Among 14 crystals of space group I-4m2, a longitudinal speed of sound of 5.56 km/s (tolerance 0.10 km/s) is sought. Each candidate is calculated in turn with MACE-MPA-0 using MACE 0.3.16.

Previously calculated mean nearest-neighbour distance for each candidate:

```
candidate,mean nearest-neighbour distance (Å)
Zr2TiSiO8,1.80
SrVNiAs2,2.61
AlGa2P3,2.38
FeCoNi2,2.51
ZrNiRuSi2,2.45
LaTaSi2O8,1.76
Ti2Mo2CN,2.05
LaTaGe2O8,1.86
Zn2CuO3,1.99
GaIn4Sb5,2.81
NbMnN,2.09
Cd5Te4Se,2.83
TaAl2Ir,2.76
ZrNiPtSi2,2.45
```

Among crystals of space group I-4m2, a larger mean nearest-neighbour distance mostly goes with a lower longitudinal speed of sound, according to earlier results. The search uses this.

Starting with LaTaGe2O8 gives a longitudinal speed of sound of 6.35 km/s. Too high. The next choice is NbMnN, whose mean nearest-neighbour distance is larger at 2.09 Å. It yields 5.58 km/s. With 5.58 km/s, NbMnN meets the target after two runs.